Here is a search problem. Which of these 11 crystals of space group Cm has a band gap of 4.58 eV to within 0.10 eV? We answer it with the unnamed code at the r2SCAN+D3(BJ)-ATM level, one candidate after another. Keep in mind that the geometries come from an earlier relaxation with r2SCAN. The candidates and their known mean atomic mass are as follows.

| candidate | mean atomic mass (u) |
|---|---|
| In4As2PN | 81.76 |
| AlInBP3 | 40.92 |
| In2SiGeO7 | 40.21 |
| GaIn4Sb3As2 | 104.41 |
| AlInBAs3 | 62.90 |
| Ga2SiGeO7 | 32.01 |
| GaB5As6 | 47.78 |
| Al2SiGeO7 | 24.24 |
| Nb4As3P | 78.42 |
| Ta2O5 | 63.13 |
| Nb2O5 | 37.97 |

Among crystals of space group Cm, a higher mean atomic mass has mostly gone with a smaller band gap in earlier results, which tells us where to look. Our first calculation is for GaIn4Sb3As2, and it gives a band gap of 0.00 eV. This is too low, so a crystal with a lower mean atomic mass is chosen next: In2SiGeO7, with a mean atomic mass of 40.21 u. It gives 3.19 eV. Since the result is too low, Al2SiGeO7 comes next. Its mean atomic mass of 24.24 u is lower. The calculation gives 4.55 eV. That matches the target of 4.58 eV, so the search ends with this crystal.